The question considered here is which of 10 crystals of three elements has a transverse speed of sound of 2.06 km/s, within 0.07 km/s. The transverse speed of sound is calculated for one candidate at a time with PET-OMat-S in UPET 0.3.1.

The table below gives, for each candidate, the volume per atom obtained in earlier calculations.

```
candidate                   volume per atom (Å³)
CsPbBr3 (cubic perovskite)                43.332
TaNb2P3 (P2/m)                            16.517
TaRh6W (P4/mmm)                           14.561
Fe4CoNi5 (P4/mmm)                         11.120
ScIn3O6 (R3)                              12.954
ScIn5N6 (P31m)                            15.846
Sc4Al3Ru (Im-3m)                          18.453
Na2AgN (P4/mmm)                           24.051
VGaCo2 (Pm-3m)                            12.117
Ba2PbP2 (Cmc2_1)                          33.088
```

The selection is guided by a trend found earlier for crystals of three elements: those with a larger volume per atom tend to have a lower transverse speed of sound.

TaNb2P3 is calculated first and gives 2.93 km/s. The value lies above the target. The search therefore turns to Na2AgN, whose volume per atom of 24.051 Å³ is larger, and obtains 2.29 km/s. Since the value is too high, Ba2PbP2 is calculated next, its volume per atom (33.088 Å³) being larger. The result is 1.60 km/s. The search ends without a match. From the results so far and the rule that guided the search, the wanted crystal should have a volume per atom between 24.051 Å³ and 33.088 Å³. None of the untried candidates falls in that range. The closest result was that of Na2AgN, at 2.29 km/s.